This search asks at which pressure NiSi (Pmmn) reaches a density of 6.432 g/cm³, within 0.020 g/cm³. VASP 6.6.1 with PBE supplies the values. The available runs use 0, 4, 8 and 12 GPa, and nothing lies in between.

At 4 GPa, the first calculation yields 6.301 g/cm³. So far the value is too low. We know that pressure raises the density. This points to 12 GPa as the next setting, and it yields 6.557 g/cm³. A straight line through the last two runs reaches the target at about 8.1 GPa. The nearest available setting is 8 GPa, and it gives 6.433 g/cm³. This meets the target of 6.432 g/cm³ within the tolerance, after three runs in total.